**Finding the pressure that gives BaMg2Sb2 (P-3m1) a chosen volume per atom**

We want the volume per atom of BaMg2Sb2 (P-3m1) to come to 33.0 Å³, within 0.2 Å³, and ask which pressure achieves this. The answer comes from PET-OMat-S calculations in UPET. The choice is restricted to 0, 1.5, 3 and 4.5 GPa, since these are the only settings at which a run can be made.

At 4.5 GPa, the starting point, the result is 29.9 Å³. So far the value is too low. Physics gives a clear hint here: pressure lowers the volume per atom. Following that hint, we move to 3 GPa and obtain 30.8 Å³.

A linear estimate from the last two runs puts the target near -0.7 GPa. The nearest setting we can use is 0 GPa, and it gives 33.1 Å³. The search is finished, since this value is close enough to 33.0 Å³. It took three runs.

The table below lists all runs described above, in the order in which they were carried out.

| pressure (GPa) | volume per atom (Å³) |
|---|---|
| 4.5 | 29.9 |
| 3 | 30.8 |
| 0 | 33.1 |